The goal is the pressure that brings the band gap of AlBiO3 (cubic perovskite) to 2.152 eV, with a tolerance of 0.008 eV. The runs use r2SCAN+D3(BJ) in GPAW 26.7.0. All calculations use structures relaxed beforehand with PBEsol. For this question, the workflow performs runs at 0, 2, 4, 6 and 8 GPa and at no intermediate setting.

We start at 8 GPa and obtain 2.264 eV. The first run uses a setting at the end of the available range and gives a value that is too high. Only settings on one side remain, so the next run uses 4 GPa, which gives 2.189 eV. From a linear estimate on the last two points, the target lies at about 2.0 GPa. The run at the nearest setting, 2 GPa, gives 2.150 eV. The result matches the target of 2.152 eV within the tolerance, and the search stops after three runs.